Density of CsMn2P2 (I4/mmm) as a function of biaxial strain in the (001) plane

Search over biaxial strain in the (001) plane for CsMn2P2 (I4/mmm). Target density: 5.017 g/cm³ ± 0.010 g/cm³. Method PBEsol, program VASP. The available settings are -1.6, -0.8, 0, +0.8 and +1.6 %, and no others can be run.

Starting at +1.6 %: 4.867 g/cm³. As stretching a crystal usually lowers its density, a value that is too low calls for a step toward 0 %. That run gives 4.964 g/cm³.

A straight line through the last two runs reaches the target near -0.87 %. Nearest available setting -0.8 % gives 5.014 g/cm³. The target is met within tolerance after three runs. No further runs.